## Y2HfO5 (Cmcm): the biaxial strain in the (001) plane that gives the wanted effective hole mass

The biaxial strain in the (001) plane at which the effective hole mass of Y2HfO5 (Cmcm) reaches 1.632 mₑ, within 0.002 mₑ, is sought by calculations with PBEsol in VASP. No settings other than -1.2, 0, +1.2 and +2.4 % were considered in the runs.

The search is started at +1.2 %, which gives 1.667 mₑ.
With the value too high and only one run available, the direction is unknown. A second run is therefore made at -1.2 %, giving 1.631 mₑ.
With this, the tolerance is satisfied. In total, two runs were made.
For exactly 1.632 mₑ, interpolation between the runs suggests a setting of about -1.13 %.